Screening of crystals that contain germanium for a target band gap

The question addressed is which of 15 crystals that contain germanium has a band gap of 2.70 eV, within 0.20 eV. The band gap is calculated one candidate at a time with PBEsol in ABINIT 10.8.3.

The volume per atom of each candidate, as known from earlier calculations, is listed in the following table.

| candidate | volume per atom (Å³) |
|---|---|
| Sc3Ge2Cl (P-3m1) | 20.3 |
| ZrSi3GeSnN8 (R3m) | 10.3 |
| GeBi2Te2Se2 (R-3m) | 27.5 |
| HfGeO4 (P4/nbm) | 10.1 |
| SrGaGeH (P3m1) | 18.6 |
| Si3GeO8 (Immm) | 8.2 |
| SiGeO4 (P-42_1m) | 8.6 |
| Ge3SnO8 (C2) | 15.3 |
| GeBi2Se4 (I-4m2) | 26.9 |
| SiGe4Sn3 (P-43m) | 26.6 |
| Zr2HfGeO8 (P2/m) | 11.8 |
| Cu7Ge (Fm-3m) | 11.7 |
| HfGe2SnO8 (I-4) | 10.3 |
| TiGeO3 (P4mm) | 12.3 |
| HfGe2SnO8 (I-4m2) | 11.5 |

In choosing candidates, use is made of earlier results for crystals that contain germanium, in which a smaller band gap was mostly found where the volume per atom was larger. A first calculation was made for HfGeO4, giving 3.99 eV. That is too high, so the next candidate should have a larger volume per atom: Ge3SnO8, with a volume per atom of 15.3 Å³. It gives 2.77 eV. Since this crystal meets the target, it is taken as the result of the search, which required two runs.